Screening crystals of space group Fd-3m by volume per atom

We look for a crystal among 14 crystals of space group Fd-3m whose volume per atom is 11.67 Å³, within 0.40 Å³. The volume per atom is calculated with MACE-MPA-0, using MACE 0.3.16, for one candidate after the other.

The table below lists the mean atomic mass of each candidate, which is already known.

| candidate | mean atomic mass (u) |
|---|---|
| CdNiO2 | 51 |
| Lu2Pb2O7 | 80 |
| MgNiO2 | 29 |
| TiNbN2 | 42 |
| Fe3O4 | 33 |
| Sn2Bi2O7 | 70 |
| Lu2Sn2O7 | 64 |
| Y2Ru2O7 | 45 |
| Lu2Si2O7 | 47 |
| Lu2Ge2O7 | 55 |
| Al3Te4 | 84 |
| Ta2Hg2O7 | 80 |
| In2CO | 64 |
| Nb | 93 |

We can narrow the search with a trend seen in earlier results for crystals of space group Fd-3m: those with a higher mean atomic mass mostly also have a larger volume per atom.

We begin with Lu2Pb2O7. Its volume per atom comes out as 13.45 Å³. Too high. The next choice is Sn2Bi2O7, with a lower mean atomic mass of 70 u, and it yields 13.96 Å³. Here the rule of thumb fails: the result for Sn2Bi2O7 lies further from the target. Other things besides the mean atomic mass matter, and we go on. Since the result is above the target, we look for a lower mean atomic mass. Lu2Sn2O7, at 64 u, gives 12.54 Å³. That is too high. Moving to a lower mean atomic mass, we take CdNiO2, whose mean atomic mass is 51 u. Its result is 11.44 Å³. This crystal is the one we were looking for, so the search ends after four runs.